Here the question is which of 8 point defects in crystals that contain silicon reaches a maximum gap near the Fermi level of 0.516 eV, give or take 0.030 eV. The maximum gap near the Fermi level is computed for one candidate at a time, with PBE in CP2K. Earlier calculations provide the distance to the site's neighbours of all candidates, listed here.

```
candidate  crystal structure                                                             defect  mean distance to neighbours (Å)
Si5Ge                   P3m1                                          C-doped, cell of 36 atoms                            2.006
HfSiO4                 F-43m                                         Ag-doped, cell of 24 atoms                            1.976
Si8Ge3C5                 P-4                                         As-doped, cell of 32 atoms                            2.405
SiGe                wurtzite                                          C-doped, cell of 48 atoms                            2.017
Si2Ge                   P3m1                                         In-doped, cell of 24 atoms                            2.556
Si7Ge                  P-43m                                          P-doped, cell of 64 atoms                            2.362
SiGeO4                  Cmmm  Sb-doped, +1% biaxial strain in the (001) plane, cell of 24 atoms                            2.055
Ti2Si3C5                 R3m                                                           16.7% In                            2.225
```

Among point defects in crystals that contain silicon, a larger distance to the site's neighbours has mostly gone with a smaller maximum gap near the Fermi level in earlier results. This guides which candidate to try next.

C-doped SiGe is the first candidate. Its result is 0.341 eV. The result is too low. Going to a smaller distance to the site's neighbours leads us to Ag-doped HfSiO4 (distance to the site's neighbours 1.976 Å), with a result of 2.766 eV. A linear estimate from the last two results places the target near a distance to the site's neighbours of 2.014 Å. The nearest remaining candidate is C-doped Si5Ge (2.006 Å), which yields 0.506 eV. With this result inside the tolerance, the search stops here, after three runs.